# Finding the biaxial strain in the (010) plane that gives HfTiO4 (C2/m) the wanted volume per atom

We seek the biaxial strain in the (010) plane at which HfTiO4 (C2/m) attains a volume per atom of 12.865 Å³ to within 0.020 Å³, determining it through r2SCAN+D3(BJ)-ATM calculations in the unnamed code. It should be kept in mind that the available settings are limited to 0, +1, +2 and +3 %.

The first run, at 0 %, gives 12.720 Å³.

The result so far was too low, and since stretching a crystal usually gives it more volume, the next run used +2 %, which gave 13.020 Å³.

Linear estimation from the two most recent results places the target near +1.0 %. The closest setting on offer is +1 %, where the result is 12.873 Å³.

This value is within the tolerance of the target, so no further runs were needed, and the search was complete after three runs.